Which of 15 crystals of three elements has a band gap of 4.927 eV, within 0.200 eV? We calculate the band gap one candidate at a time with PBE in GPAW 26.7.0. These calculations start from structures that we relax beforehand with r2SCAN.

Below, we list the mean atomic mass of each candidate, available before the search.

```
candidate         mean atomic mass (u)
SnSiO4 (I-4)                      35.1
HfTa2C3 (P2/m)                    96.1
Zn3CdO4 (I-42m)                   46.6
SiGeO4 (I-4)                      27.5
ZrHfGa (Ima2)                    113.1
HfZnO3 (R3c)                      58.4
Rb2ZrCl6 (Fm-3m)                  52.8
BNO4 (P3_121)                     14.8
Cu2AuSb (F-43m)                  111.5
Cd4H5F3 (P-43m)                   42.6
CsHgSe (Cmcm)                    137.5
ZnCdSe2 (P3m1)                    83.9
Si4GeC (P3m1)                     32.8
Ge4SnPb3 (I-42m)                 128.9
La9Pd4Pt2 (P1)                   137.7
```

For crystals of three elements, earlier results show that the band gap mostly falls as the mean atomic mass rises, with a higher mean atomic mass giving a smaller band gap. This steers the search.

The search begins with CsHgSe. Its band gap is 0.000 eV. We are below the target and move to a lower mean atomic mass: Si4GeC, at 32.8 u, yields 0.000 eV. Too low. We therefore turn to BNO4, whose mean atomic mass is lower at 14.8 u, and obtain 5.355 eV. By linear estimate from the last two results, the target lies near a mean atomic mass of 16.2 u. The closest remaining candidate, SiGeO4 at 27.5 u, gives 4.926 eV. This crystal is the one the search looks for, so it ends here.